### A target surface energy among films that contain titanium

The question is which of 8 films that contain titanium reaches a surface energy of 1.86 J/m², to within 0.04 J/m². Each candidate is calculated in turn using WC in SIESTA. Earlier calculations give the following values of mean nearest-neighbour distance for the candidates.

\begin{tabular}{lrrr}
\hline
candidate & crystal structure & film & mean nearest-neighbour distance (Å) \\
\hline
TiWO4(100) & Pmma & 3.9 Å & 1.86 \\
Ti2O3(0001) & R-3c & 9.3 Å & 1.93 \\
HfTiO4(100) & I-4m2 & 5.9 Å & 1.89 \\
TiPdSi2(010) & P2\_1/m & 5.3 Å & 2.44 \\
TiAl2(001) & I4\_1/amd & 18.1 Å & 2.72 \\
TiMoN(110) & I4\_1md & 7.4 Å & 1.99 \\
TiO2(100) & rutile & 9.3 Å & 1.85 \\
TiSi(100) & Cmmm & 10.9 Å & 2.61 \\
\hline
\end{tabular}

Earlier results for films that contain titanium show that those with a larger mean nearest-neighbour distance mostly have a higher surface energy. This was used to guide the choice of the next candidate.

The first candidate is TiWO4(100), and its surface energy comes out as 0.78 J/m².

Because this is too low, we move to a larger mean nearest-neighbour distance and calculate TiSi(100), whose mean nearest-neighbour distance is 2.61 Å. This gives 1.83 J/m².

The result matches the target of 1.86 J/m² within the tolerance, so this crystal is the one sought.